At which pressure does the lattice parameter a of Al2GaInSbAs3 (Pm) reach 7.1304 Å, within 0.0050 Å? Calculations with PBEsol in VASP 6.6.1 answer this. The available settings are 0, 1, 2 and 3 GPa. Runs at other settings are not possible.

The first run, at 2 GPa, gives 7.1606 Å. So far the value is too high. Given that pressure usually shortens the lattice parameters, 3 GPa is run next and produces 7.1278 Å.

With this result inside the tolerance, the search for 7.1304 Å is complete. An exact value of 7.1304 Å would lie at about 2.92 GPa, by interpolation.